Progress on screening crystals of three elements by maximum zone-centre phonon frequency without LO shift

The aim here is to find, among 10 crystals of three elements, one with a maximum zone-centre phonon frequency without LO shift of 185.39 cm⁻¹ to within 20.00 cm⁻¹. Each candidate gets its own HSE06 calculation in the unnamed plane-wave code, one after the other. The mean atomic mass is already known for every candidate and is listed below.

```
candidate          mean atomic mass (u)
MnPdO2 (R-3m)                      48.3
Al4GaIr5 (P4/mmm)                 113.9
NbCu6Mo (P4/mmm)                   71.3
NiIrSi2 (Pmc2_1)                   76.8
Y3ZnN (Pm-3m)                      69.2
Y3InO (Pm-3m)                      79.5
Ca2Ti2O5 (P4/mmm)                  28.4
In7CuAu4 (P-43m)                  137.9
InCuSe2 (R-3m)                     84.1
MgGeP2 (I-42d)                     39.7
```

Earlier results for crystals of three elements show that those with a higher mean atomic mass mostly have a lower maximum zone-centre phonon frequency without LO shift. We use this to guide the choice.

The search opens with MgGeP2. Its maximum zone-centre phonon frequency without LO shift is 392.58 cm⁻¹.

To bring the value down to the target, we chose a crystal with a higher mean atomic mass, namely InCuSe2 at 84.1 u. The result is 180.46 cm⁻¹.

This is the one we were looking for, found after two runs.